# Finding the biaxial strain in the (111) plane that gives AlNi (CsCl type) a chosen mean nearest-neighbour distance

The task is to find the biaxial strain in the (111) plane at which the mean nearest-neighbour distance of AlNi (CsCl type) reaches 2.4905 Å, within 0.0020 Å. Calculations with PBE in CP2K answer it. Settings are fixed in advance. They are 0, +1.5, +3 and +4.5 %, and runs are possible at these only.

The search starts at +4.5 %. The result is 2.4624 Å.

Run one sat at the edge of the available settings. It came out too low. The remaining candidates all lie on one side. Next is +3 %. Its value is 2.4749 Å.

The last two runs suggest, on a straight line, a setting of about +1.1 %. The nearest available one is +1.5 %. At +1.5 %, the value is 2.4894 Å.

The result meets the target of 2.4905 Å within the tolerance. The search stops after three runs.

Below is the full list of runs. The rows follow the order of the calculations.

| strain (%) | mean nearest-neighbour distance (Å) |
|---|---|
| 4.5 | 2.4624 |
| 3 | 2.4749 |
| 1.5 | 2.4894 |